Which of the crystals of space group R-3m that contain fluorine has the wanted electronic permittivity

The goal is an electronic permittivity of 3.8, with a tolerance of 0.1, among 9 crystals of space group R-3m that contain fluorine. We work through them one by one with PBE calculations in VASP.

Earlier calculations give us the minimum direct gap for each candidate. They are collected here:

```json
[
  {"candidate": "NaSbF4", "minimum direct gap (eV)": 3.70},
  {"candidate": "NaAsF4", "minimum direct gap (eV)": 3.89},
  {"candidate": "NaBiF4", "minimum direct gap (eV)": 4.47},
  {"candidate": "CaCdF4", "minimum direct gap (eV)": 4.58},
  {"candidate": "Cs2IF", "minimum direct gap (eV)": 3.58},
  {"candidate": "NaHF2", "minimum direct gap (eV)": 6.99},
  {"candidate": "Sr2NF", "minimum direct gap (eV)": 1.57},
  {"candidate": "LiHF2", "minimum direct gap (eV)": 8.27},
  {"candidate": "LiAgF2", "minimum direct gap (eV)": 3.04}
]
```

Earlier results for crystals of space group R-3m that contain fluorine show that those with a larger minimum direct gap mostly have a lower electronic permittivity. That gives us a way to choose the next candidate. For the first run we take Cs2IF and get 2.7. Too low. We go to a smaller minimum direct gap and take Sr2NF, whose minimum direct gap is 1.57 eV. That gives 4.7. If we draw a straight line through the last two points, the target sits at a minimum direct gap near 2.47 eV. The closest remaining candidate is LiAgF2, at 3.04 eV, which gives 3.8. This is close enough to the target of 3.8, so the search can stop with this crystal.